We wish to determine the strain along [11-20] under uniaxial stress that brings the volume per atom of Ba2PCl (R-3m) to 34.026 Å³, to within 0.020 Å³. The calculations are made in VASP with PBEsol. Only the settings -1.6, -0.8, 0, +0.8 and +1.6 % are available for the calculations.

To begin with, we try -0.8 %, and the result is 33.824 Å³. Our result is too low, and we use what is known to decide the next step. As stretching a crystal usually gives it more volume, the appropriate setting is 0 %. With it we obtain 33.920 Å³. The last two runs define a straight line, which crosses the target at approximately +0.88 %. At the nearest available setting, +0.8 %, we obtain 34.017 Å³. The value of 34.017 Å³ at +0.8 % lies within the tolerance of the target, 34.026 Å³, so no further runs are required. The search took three runs.

Each run mentioned in this section appears in the table below, in chronological order.

```
strain (%)  volume per atom (Å³)
-0.8                      33.824
0                         33.920
0.8                       34.017
```